At which strain along [001] under uniaxial stress does the band gap of LaAlO3 (cubic perovskite) reach 3.351 eV, within 0.020 eV? This was determined by PBEsol calculations in Quantum ESPRESSO. The available settings are limited to -3, -2, -1 and 0 %.

The first run, at 0 %, gives 3.465 eV. With the first run at the outermost setting and its value too high, only settings on the opposite side are left to consider. The next run, at −2 %, gives 3.221 eV.

A straight line through the last two runs reaches the target at about −0.9 %. The nearest available setting, −1 %, gives 3.343 eV. This value meets the target within the tolerance, and the search is therefore complete.